I look among 10 crystals of space group P-3m1 for one with a volume per atom of 12.13 Å³, to within 0.50 Å³. Each candidate is calculated in turn with SevenNet-l3i5 in SevenNet. The mean atomic mass is already known for every candidate:

| candidate | mean atomic mass (u) |
|---|---|
| Zr4Al2CN | 55.61 |
| ZrHf2CN2 | 81.37 |
| Hf2AlC3 | 70.00 |
| Ge2SnS3 | 60.02 |
| In3Ni2 | 92.37 |
| ZrWMo2N4 | 65.37 |
| GePb2S3 | 97.20 |
| Al3CuRh | 49.48 |
| La2Te2S | 113.02 |
| CoCu3Sn4 | 90.55 |

Earlier results for crystals of space group P-3m1 show that those with a higher mean atomic mass mostly have a larger volume per atom. I use this to choose the next candidate.

For CoCu3Sn4, the first candidate, the volume per atom is 18.58 Å³.

Since the value is too high, I pick ZrWMo2N4, whose mean atomic mass is lower at 65.37 u. Result: 10.82 Å³.

Drawing a straight line through the last two points, I expect the target near a mean atomic mass of 69.62 u. I take Hf2AlC3 (70.00 u) and get 11.87 Å³.

This is the crystal I was looking for, and the search ends after three runs.